Which of 8 crystals with the fluorite structure has a bulk modulus of 302.7 GPa? A deviation of up to 6.0 GPa is accepted. The bulk modulus is computed with LDA in GPAW, for one crystal after another.

The table below gives the known volume per atom of each candidate. The values are taken from earlier calculations.

| candidate | volume per atom (Å³) |
|---|---|
| VO2 | 8.40 |
| CeO2 | 12.87 |
| NiSi2 | 12.81 |
| CoSi2 | 12.31 |
| HfO2 | 10.39 |
| ZrO2 | 10.46 |
| PtGe2 | 17.58 |
| PdGe2 | 17.39 |

The choice of candidates is guided by earlier results for crystals with the fluorite structure. In these, the bulk modulus is mostly lower when the volume per atom is larger.

The search begins with CoSi2, which gives a bulk modulus of 204.1 GPa. The result lies below the target. The search moves to a smaller volume per atom. The next candidate is VO2, with 8.40 Å³. It yields 305.5 GPa. With 305.5 GPa, VO2 meets the target. In total, two runs were made.